The question is at which thickness of a film with (001) faces the mean nearest-neighbour distance of Al2Ni (Immm) reaches 2.5696 Å, within 0.0030 Å. Calculations with PBE in VASP answer it. Runs are possible only at the following settings: 4, 8, 12 and 16 Å.

At 12 Å, the first run gives 2.5629 Å. This value is too low. One run does not show which way to go. A second run is therefore made at 8 Å. It gives 2.5700 Å. The tolerance is met. The search concludes with two runs in total.